Which biaxial strain in the (100) plane gives Mg2GeSnO6 (Cc) a volume per atom of 13.50 Å³, within 0.01 Å³? Runs with PBE in VASP 6.6.1 settle the question. Calculations are available only at the following settings: 0, +0.5, +1 and +1.5 %.

At 0 %, the first run yields 13.23 Å³.

The value so far is too low. Since stretching a crystal usually gives it more volume, the next run uses +1 %, which gives 13.41 Å³.

A linear estimate from the last two runs points to about +1.50 %. The closest setting available is +1.5 %, which gives 13.51 Å³.

The value falls inside the tolerance around the target, 13.50 Å³, and the search ends.